### Which of the crystals that contain germanium has the wanted elastic constant C12

Of 11 crystals that contain germanium, I want the one whose elastic constant C12 is 138.9 GPa, within 4.0 GPa. Calculations with AM05 in VASP are done for one candidate at a time.

Earlier calculations already give the volume per atom for every candidate. These values are collected in the following table.

| candidate | structure | volume per atom (Å³) |
|---|---|---|
| LiPd2Ge | Heusler | 13.4 |
| HfGeO4 | I-4m2 | 12.4 |
| ZrPdGe | half-Heusler | 18.8 |
| SiGe | zinc blende | 21.5 |
| Mg2Ge | antifluorite | 21.6 |
| GeSn | zinc blende | 28.9 |
| SiGe | R-3m | 21.5 |
| InGe | zinc blende | 29.0 |
| CsGeI3 | cubic perovskite | 41.8 |
| HfPdGe | half-Heusler | 18.5 |
| TiPdGe | half-Heusler | 16.9 |

For crystals that contain germanium, those whose volume per atom is larger have mostly had an elastic constant C12 that is lower, according to earlier results. That guides which candidate comes next.

Starting with CsGeI3, the elastic constant C12 is 6.6 GPa. Below target. The next choice is ZrPdGe, with a smaller volume per atom of 18.8 Å³, giving 115.9 GPa. The last two results, on a straight line, call for a volume per atom near 14.0 Å³. LiPd2Ge comes closest with 13.4 Å³ and gives 137.0 GPa. So this is the crystal that fits the target of 138.9 GPa. The search ends after three runs.